Finding the biaxial strain in the (0001) plane at which TiMnO3 (R3c) reaches a target volume per atom

To find the biaxial strain in the (0001) plane that brings the volume per atom of TiMnO3 (R3c) to 10.38 Å³ (tolerance 0.01 Å³), we ran a series of PBEsol calculations in GPAW 26.7.0. Only the settings -2.25, -1.5, -0.75 and 0 % are accessible in the present set of runs.

At 0 %, the initial calculation yields 10.46 Å³. At this stage the result was too high. It is known that stretching a crystal usually gives it more volume, so -1.5 % was chosen next, giving 10.30 Å³.

Linear estimation from the last two results places the target near -0.75 %, so we ran -0.75 %, which yields 10.38 Å³. The result agrees with the target of 10.38 Å³ within the tolerance, so the search stopped here.